Locating a target band gap among crystals that contain bismuth

We want to find, among 8 crystals that contain bismuth, one whose band gap is 0.649 eV to within 0.100 eV. Each candidate is calculated in turn with G0W0@PBEsol in VASP 6.6.1. The crystal structures had been relaxed beforehand with r2SCAN.

The following table gives the known mean atomic mass for every candidate.

| candidate | structure | mean atomic mass (u) |
|---|---|---|
| Cd2BiSbO6 | R3 | 65.16 |
| NaBiO3 | R3c | 55.99 |
| LaAl2BiO6 | P4/mmm | 49.78 |
| Li3Bi | Fm-3m | 57.45 |
| ScAl2BiO6 | P4/mmm | 40.39 |
| K3Bi | Fm-3m | 81.57 |
| AlBiO3 | P6_3/mmc | 56.79 |
| CdBiO3 | R3 | 73.88 |

The choice is guided by a trend seen in earlier results for crystals that contain bismuth: a higher mean atomic mass mostly comes with a smaller band gap. Starting with Cd2BiSbO6, we obtain 2.715 eV. This is too high, so we turn to a crystal with a higher mean atomic mass: K3Bi, with 81.57 u. It gives 0.662 eV. This is the crystal we wanted, and the search ended after two runs.